## Determination of the thickness of a film with (100) faces that yields a prescribed ionisation energy in SiO2 (rutile)

Calculations with PBE in GPAW with local orbitals are used to find the thickness of a film with (100) faces for which SiO2 (rutile) attains an ionisation energy of 8.147 eV, to within 0.020 eV. The settings considered here are restricted to 6.3, 10.6, 14.8 and 19 Å.

The first run, at 14.8 Å, yields 8.322 eV.

The result exceeds the target. A second run, at 6.3 Å, is needed to establish the direction, and it gives 8.524 eV.

The last step went in the wrong direction, so 19 Å, on the other side, is tried next. It gives 8.157 eV.

The target is thus reached within the tolerance, and the search was completed after three runs.